**Setting the lattice parameter a of TiTaN2 (P-6m2) by varying the pressure**

Sought: the pressure that brings the lattice parameter a of TiTaN2 (P-6m2) to 2.914 Å, within 0.001 Å. Each run uses LDA in VASP 6.6.1. Only the settings 0, 2, 4 and 8 GPa are available for calculation, and no values in between can be run.

At 0 GPa, the first calculation gives 2.920 Å. It is known that pressure usually shortens the lattice parameters. Because the current value is too high, the next run used 4 GPa and obtained 2.909 Å. By a straight line through the last two runs, the target lies at about 2.2 GPa. Taking the nearest setting, 2 GPa, the result is 2.914 Å. That result is within the tolerance, and the search stops after three runs.